This example asks at which biaxial strain in the (001) plane the density of NaReO4 (I4_1/a) equals 5.43 g/cm³, to within 0.01 g/cm³. We answer it by calculations in SIESTA with WC. Calculations are available only at the following settings: 0, +1.2, +2.4 and +3.6 %.

We start at +3.6 % and obtain 5.28 g/cm³.

The value so far is too low. Since stretching a crystal usually lowers its density, the next setting should lie on the side this indicates, so we try +2.4 %. It gives 5.35 g/cm³.

If we draw a straight line through the last two results, it meets the target near +1.0 %. We run at +1.2 %, the closest setting available, and obtain 5.43 g/cm³.

This is within the tolerance of the target, so the search ends here.